The search covers 14 films that contain aluminium. Target: an electron affinity of 3.67 eV, within 0.10 eV. Each candidate is calculated in turn, with r2SCAN in VASP 6.6.1.

Earlier calculations give the band gap of each candidate:

| candidate | crystal structure | film | band gap (eV) |
|---|---|---|---|
| AlGaInP3(010) | Cm | 7.9 Å | 1.700 |
| Al2B3As5(100) | C2 | 12.4 Å | 1.044 |
| AlP(10-10) | wurtzite | 10.0 Å | 2.183 |
| Al2GaInN4(100) | I-4 | 11.3 Å | 0.629 |
| AlGa2P3(100) | C2 | 5.8 Å | 0.785 |
| AlCdAsSe(11-20) | R3m | 8.2 Å | 2.082 |
| AlN(001) | rock salt | 4.0 Å | 3.530 |
| AlInAs2(11-20) | R3m | 6.3 Å | 0.748 |
| AlGa2As2P(010) | Imm2 | 11.9 Å | 1.252 |
| ScAl2GaO6(10-10) | P-3m1 | 8.2 Å | 3.023 |
| ScAl3N4(11-20) | P3m1 | 6.4 Å | 3.039 |
| AlBN2(11-20) | P3m1 | 10.0 Å | 3.082 |
| Al2GaSb2As(010) | Imm2 | 12.7 Å | 0.741 |
| Al2GaIn2P5(11-20) | R3m | 8.0 Å | 1.716 |

Among films that contain aluminium, a larger band gap mostly goes with a smaller electron affinity. Earlier results show this. The choice of candidate follows it. The first candidate is ScAl3N4(11-20). Its electron affinity comes out at 2.18 eV. That is too low. The next candidate has a smaller band gap: AlGaInP3(010), at 1.700 eV. It gives 4.01 eV. A straight line through the last two results points to a band gap of roughly 1.949 eV. Among those left, AlCdAsSe(11-20) is nearest with 2.082 eV. Its result is 3.78 eV. The linear estimate calls for a band gap near 2.265 eV. The closest remaining candidate is AlP(10-10), with 2.183 eV. The result is 3.74 eV. This is the crystal sought. The search ends after four runs.